The search covers 8 crystals that contain magnesium, with a target density of 4.42 g/cm³ and a tolerance of 0.10 g/cm³. The density of one candidate at a time is calculated with PBEsol in VASP 6.6.1.

Each candidate is listed below with its mean atomic mass, which is already known.

| candidate | structure | mean atomic mass (u) |
|---|---|---|
| MgTe | rock salt | 76.0 |
| MgSi | Pnma | 26.2 |
| Mg2NCl | R-3m | 24.5 |
| CaMg | CsCl type | 32.2 |
| MgH2 | rutile | 8.8 |
| MgS | rock salt | 28.2 |
| MgI | wurtzite | 75.6 |
| MgCu2Br4 | P-1 | 67.3 |

Among crystals that contain magnesium, those with a higher mean atomic mass have mostly had a higher density in earlier results, and the search uses this as a guide.

First, MgSi is calculated. Its density is 2.28 g/cm³. Too low. Moving to a higher mean atomic mass, the next candidate is MgTe (76.0 u), with a result of 4.90 g/cm³. A straight line through the last two results puts the target at a mean atomic mass of about 66.9 u. Of the remaining candidates, MgCu2Br4 comes nearest (67.3 u) and gives 4.43 g/cm³. This matches the target within the tolerance, so this crystal is the one sought.